The task is to pick, from 12 crystals of space group C2/m, the one whose mean nearest-neighbour distance is 2.5449 Å within 0.0400 Å. We work through the candidates one by one, using MACE-MPA-0 in MACE.

Here is the mean atomic mass of each candidate, known before the search begins.

```
candidate   mean atomic mass (u)
Lu4HfSe4O4                  96.8
YScSi2O7                    27.5
In2O3                       55.5
Co5NiIr2                    92.2
ScAl3N4                     22.7
ZrSi3Ge2N8                  30.9
Cr2CoAuO4                   53.0
KHgSe                      106.2
Sr2TaAlTe6                 114.9
LaY5Ta2O14                  53.2
Zn2NiPt3                   129.1
Zr4Nb2N3                    65.9
```

Among crystals of space group C2/m, earlier results show that the mean nearest-neighbour distance is mostly larger when the mean atomic mass is higher. This guides our choice of candidate.

Our first calculation is for Cr2CoAuO4, with a result of 2.0006 Å. Too low. The next candidate should have a higher mean atomic mass, so we take KHgSe, at 106.2 u, and get 2.9653 Å. If the mean atomic mass and the result were linked by a straight line, the target would sit at about 83.0 u. We choose Co5NiIr2, whose mean atomic mass of 92.2 u is closest, and get 2.5587 Å. This lies within the tolerance, so the search ends with this crystal.